Question: which thickness of a film with (001) faces gives MgO (rock salt) a band gap of 4.934 eV, to within 0.010 eV? Runs with GPAW at the HSE06@PBE level settle it. All crystal structures had been relaxed with r2SCAN before these calculations. The possible settings are 4.2, 6.3, 8.4 and 10.5 Å, and no others.

At 6.3 Å, the starting value is 5.066 eV. The value is too high. With only one point, the direction is unclear, so we try 8.4 Å, which gives 5.159 eV.

The step went astray. At 4.2 Å, on the other side, the result is 4.929 eV. That matches 4.934 eV within tolerance, so the search stops here, after three runs.